The target is a density of 7.24 g/cm³ for PbS (rock salt), with a tolerance of 0.01 g/cm³. The strain along [111] under uniaxial stress is varied, and each setting is calculated with PBE in VASP. Only the values 0, +1.2, +2.4 and +3.6 % can be sampled in the calculations.

A first run at 0 % yields 7.33 g/cm³.
The last value was too high. It is known that stretching a crystal usually lowers its density. This points to +1.2 % as the next setting. The run gave 7.30 g/cm³.
A linear estimate from the last two runs puts the target near +3.6 %. The closest setting is +3.6 %. It gives 7.24 g/cm³.
This meets the target of 7.24 g/cm³ within the tolerance. The search ends.